At what biaxial strain in the (0001) plane does the volume per atom of YAuO2 (P6_3/mmc) come to 17.26 Å³, within 0.05 Å³? To find out, we ran PBE calculations in CP2K at several settings. The settings open to us are -1.5, 0, +1.5 and +3 %, and no runs are possible in between.

Starting from 0 %, the result is 16.95 Å³. Our current value is too low. Physics points the way here: stretching a crystal usually gives it more volume. Following that, we moved to +3 % and obtained 17.63 Å³. A linear estimate based on the last two runs suggests about +1.4 %, so the next run is at +1.5 %, which comes out at 17.29 Å³. This meets the tolerance, and the search is finished.